## Screening crystals of two elements for a target elastic constant C11

Which of 13 crystals of two elements has an elastic constant C11 of 129 GPa within 3 GPa is determined by PBE+D3 calculations in VASP, one candidate at a time.

The table lists the volume per atom of the candidates, taken from earlier calculations.

```json
[
  {"candidate": "InSb (zinc blende)", "volume per atom (Å³)": 35.57},
  {"candidate": "GaSb (zinc blende)", "volume per atom (Å³)": 29.38},
  {"candidate": "CdSe (wurtzite)", "volume per atom (Å³)": 28.63},
  {"candidate": "InAs (zinc blende)", "volume per atom (Å³)": 28.92},
  {"candidate": "ZnS (wurtzite)", "volume per atom (Å³)": 19.51},
  {"candidate": "InSe (P6_3/mmc)", "volume per atom (Å³)": 30.12},
  {"candidate": "MgTe (rock salt)", "volume per atom (Å³)": 25.87},
  {"candidate": "GaAs (zinc blende)", "volume per atom (Å³)": 23.25},
  {"candidate": "CdTe (wurtzite)", "volume per atom (Å³)": 34.89},
  {"candidate": "Mg3P2 (P-3m1)", "volume per atom (Å³)": 18.98},
  {"candidate": "Li3Pb (Fm-3m)", "volume per atom (Å³)": 17.74},
  {"candidate": "BP (zinc blende)", "volume per atom (Å³)": 11.57},
  {"candidate": "AlSb (zinc blende)", "volume per atom (Å³)": 29.73}
]
```

The choice is guided by earlier results for crystals of two elements: where the volume per atom is larger, the elastic constant C11 is mostly lower.

InSb comes first and gives 58 GPa. This is too low, so a crystal with a smaller volume per atom is next: GaSb, at 29.38 Å³. It gives 76 GPa. The result is too low. Next is MgTe, whose volume per atom is smaller (25.87 Å³), giving 100 GPa. The last two results, joined by a straight line, point to a volume per atom of about 21.63 Å³. The nearest candidate left is GaAs (23.25 Å³), which gives 103 GPa. The value is below the target. A candidate with a smaller volume per atom, ZnS at 19.51 Å³, gives 127 GPa. This lies within tolerance, so this crystal is the one sought.